### Screening crystals of space group R3 for a target band gap

This search covers 15 crystals of space group R3. The aim is a band gap of 2.91 eV, within 0.10 eV, calculated with LDA in GPAW 26.7.0, one crystal after another.

Earlier calculations give the mean nearest-neighbour distance for each candidate, listed in the table below.

| candidate | mean nearest-neighbour distance (Å) |
|---|---|
| ScAlGa2S6 | 2.385 |
| Ru4Si3Ge | 2.384 |
| MgSi2GeO6 | 1.802 |
| Ti4Si3Ge | 2.562 |
| Co4Si3Ge | 2.298 |
| Ni4Si3Ge | 2.343 |
| Ni3SeS | 2.232 |
| MnCr3Si4 | 2.265 |
| Ir4Si3Ge | 2.465 |
| Zn4CdSnO6 | 1.979 |
| Fe3RuC4 | 1.869 |
| Al3InO6 | 1.886 |
| AlGa3O6 | 1.909 |
| ZnCdSiGeO6 | 1.856 |
| Al2GaInS6 | 2.383 |

Among crystals of space group R3, a larger mean nearest-neighbour distance mostly goes with a smaller band gap, according to earlier results. The search uses this to pick candidates.

We begin the search at Zn4CdSnO6, which yields 1.59 eV. The result lies below the target. Next is MgSi2GeO6, whose mean nearest-neighbour distance is smaller (1.802 Å), and it yields 2.84 eV. This crystal fits 2.91 eV, so the search closes after two runs.